The task is to find a crystal with a formation energy of −2.48 eV/atom, within 0.08 eV/atom, among 8 crystals that contain titanium. Calculations run one by one with r2SCAN in VASP. The mean nearest-neighbour distance of each candidate is known from earlier calculations. The table below lists them.

| candidate | structure | mean nearest-neighbour distance (Å) |
|---|---|---|
| TiVGa5 | Pmc2_1 | 2.665 |
| TiSnO3 | I4/m | 1.897 |
| BaTiS3 | P3m1 | 2.589 |
| Ba2TiSnS6 | P4mm | 2.522 |
| Ti2W2CN | I-4m2 | 2.036 |
| TiNbV2O8 | P2/m | 1.935 |
| Zr5TiN6 | Pmmm | 2.248 |
| ZrTiS4 | R-3m | 2.497 |

Known trend for crystals that contain titanium: mean nearest-neighbour distance and formation energy mostly rise together. The choice of candidates follows this.

BaTiS3 is calculated first. It gives −1.57 eV/atom.

The result is above the target. Zr5TiN6 has a smaller mean nearest-neighbour distance (2.248 Å) and is tried next. It gives −1.96 eV/atom.

The value is too high, so the search moves to a smaller mean nearest-neighbour distance. Ti2W2CN has 2.036 Å, and its result is −0.56 eV/atom.

Ti2W2CN went the wrong way. So the mean nearest-neighbour distance alone does not decide the result. The search continues. Since the value is too high, we look for a smaller mean nearest-neighbour distance. TiSnO3 has 1.897 Å, and its result is −2.54 eV/atom.

This is the crystal the search was for. The search ends.